For InSe (R3m), the aim was to find the strain along [1-100] under uniaxial stress at which the band gap reaches 1.76 eV, to within 0.01 eV. The calculations were made with G0W0@HSE06 in VASP 6.6.1. Before these calculations, the structures were relaxed with HSE06+D3. Only the settings -3, -2, -1 and 0 % can be run, and no values in between.

The calculation at 0 %, the first of the series, gave 1.60 eV.

-2 % was tried next, because the first run, made at the end of the range of settings, gave a value that was too low and left candidates on one side only. It gave 1.72 eV.

Drawing a straight line through the last two results, one arrives at about -2.7 %. The closest setting available is -3 %, and it gave 1.78 eV.

I was not able to find a setting that reaches the target. The results for -3 % and -2 %, which are adjacent among the available settings, bracket 1.76 eV without either being within the tolerance. The closest result is that of -3 %, 1.78 eV. On a straight line between the two, the target would be reached at about -2.7 %.